Which of 15 crystals of space group P-62m has a longitudinal speed of sound of 6.563 km/s, within 0.100 km/s? Candidates are calculated one at a time with SevenNet-0 in SevenNet 0.13.0. Earlier calculations already give the volume per atom of every candidate, listed below.

| candidate | volume per atom (Å³) |
|---|---|
| ThAlRh | 20.779 |
| CaAgP | 20.275 |
| V10Si3Sn3 | 15.187 |
| ZnNiAg | 14.477 |
| CaAgAs | 21.950 |
| Mg2SnF6 | 13.956 |
| TaNb5C6 | 11.376 |
| Ti3Co3Si2Ge | 13.313 |
| ScNiGe | 15.611 |
| Ni6Si2Ge | 11.500 |
| LiCuSi | 13.837 |
| YCdPd | 22.123 |
| Hf2P | 18.032 |
| TaNb5C3N3 | 11.198 |
| Zn2SnF6 | 14.572 |

Guiding the choice: in earlier results for crystals of space group P-62m, those with a larger volume per atom mostly had a lower longitudinal speed of sound.

First candidate: Mg2SnF6, with a longitudinal speed of sound of 4.847 km/s.

The result lies below the target, so the search moves to a smaller volume per atom. TaNb5C3N3, at 11.198 Å³, gives 6.599 km/s.

Found it. This crystal meets the tolerance after two runs.